We want the strain along [001] under uniaxial stress at which Ba2TaBiO6 (C2/m) has a minimum direct gap of 6.37 eV. A tolerance of 0.01 eV is allowed. The runs use CAM-B3LYP in VASP. The atomic positions and cells were first relaxed with HSE06. Only -0.75, 0, +0.75 and +1.5 % can be used as settings.

First run: 0 %. Result: 6.51 eV. That is above the target. A single run cannot tell the direction, so we also try -0.75 %. It gives 6.52 eV. The change was in the wrong direction. We switch sides and run at +0.75 %. It gives 6.44 eV. The last two runs define a straight line. It meets the target at roughly +2.06 %. At +1.5 %, the nearest setting, we get 6.37 eV. Close enough. The search stops after four runs.